This search aims to find which of 9 crystals of space group P4/mmm reaches an elastic constant C12 of 40 GPa, to within 4 GPa. The calculations use PBE in the unnamed plane-wave code, one crystal after another.

Previous calculations supply the starting point here, namely the volume per atom of each candidate:

| candidate | volume per atom (Å³) |
|---|---|
| TiAlCo2 | 12.4 |
| CaHf2PbO6 | 14.2 |
| Hf2SiC | 15.9 |
| V2SiC | 11.8 |
| K2RuMoO6 | 12.2 |
| YCd4BiO4 | 19.0 |
| HfTaC2 | 11.8 |
| LiGe2BiO6 | 10.9 |
| CaLa2CdAg4 | 25.3 |

Past results for crystals of space group P4/mmm suggest that a larger volume per atom mostly comes with a lower elastic constant C12. The search leans on that tendency when picking candidates. First in line is CaHf2PbO6, with a calculated elastic constant C12 of 78 GPa. Since the value is above the target, the search moves to a crystal with a larger volume per atom, namely YCd4BiO4 (19.0 Å³), which gives 82 GPa. The result for YCd4BiO4 does not follow the rule of thumb and ends up further from the target. Clearly the volume per atom is not everything, and the search proceeds. Being too high, the result points towards a larger volume per atom, so CaLa2CdAg4 is tried next. Its volume per atom is 25.3 Å³, and it yields 38 GPa. That is within the tolerance, so this crystal is the one the search was looking for, found after three runs.